Locating the biaxial strain in the (001) plane at which Fe4AsP (P4mm) reached the desired maximum atomic spin moment

In this section, the biaxial strain in the (001) plane was sought at which the maximum atomic spin moment of Fe4AsP (P4mm) reached 1.841 μB to within 0.020 μB. The runs were made with revPBE in GPAW 26.7.0. Before these calculations, the structures had been relaxed with a different method, PBEsol. Calculations could be performed at -2.4, -1.2, 0, +1.2 and +2.4 %, and at these settings alone.

At +2.4 %, the first calculation yielded 2.207 μB.

The first run used the extreme setting at one end of the available range, and its value was already too high. Only settings on one side of it could therefore bring the value down, and the next run used +1.2 %, which gave 2.085 μB.

A straight line through the two most recent runs met the target at roughly -1.2 %. Since -1.2 % was the nearest available setting, it was taken next. It gave 1.847 μB.

With this value inside the tolerance, the search was complete after three runs.